**Matching a required band gap among crystals of four elements**

The task is to find, among 10 crystals of four elements, one with a band gap of 1.9 eV within 0.1 eV. Candidates are calculated one by one with HSE06@PBE in GPAW. Before these calculations, the structures had been relaxed with PBEsol. The mean atomic mass of the candidates, known in advance, is listed below.

| candidate | structure | mean atomic mass (u) |
|---|---|---|
| Cd2SiGeO6 | R-3 | 42.2 |
| CaMg2BiAs | P3m1 | 74.5 |
| Si2GeSnO8 | P1 | 31.3 |
| Ga4TeSeS2 | Pm | 68.7 |
| Y6AlGaN8 | P3m1 | 46.4 |
| Mg2Hg2SeS3 | Fmm2 | 78.1 |
| Ta2Sn2Pb4O13 | Imm2 | 77.9 |
| Mg3Hg3Se5S | P31m | 91.8 |
| Cs2BaSnI6 | P4/m | 128.3 |
| GaInCdTe4 | I-4 | 115.3 |

Earlier results for crystals of four elements show that those with a higher mean atomic mass mostly have a smaller band gap. This guides the choice among the candidates.

The calculation for Cd2SiGeO6 comes first and yields 3.6 eV. The value is too high. With a higher mean atomic mass of 91.8 u, Mg3Hg3Se5S is next and gives 1.2 eV. The last two results, joined by a straight line, call for a mean atomic mass near 77.3 u. Among those left, Ta2Sn2Pb4O13 (77.9 u) is closest. It gives 2.5 eV. By a linear estimate, the target lies at a mean atomic mass of about 84.3 u. The next candidate is Mg2Hg2SeS3, nearest at 78.1 u, with a result of 1.9 eV. Its result meets the target of 1.9 eV within the tolerance, and the search among the crystals ends.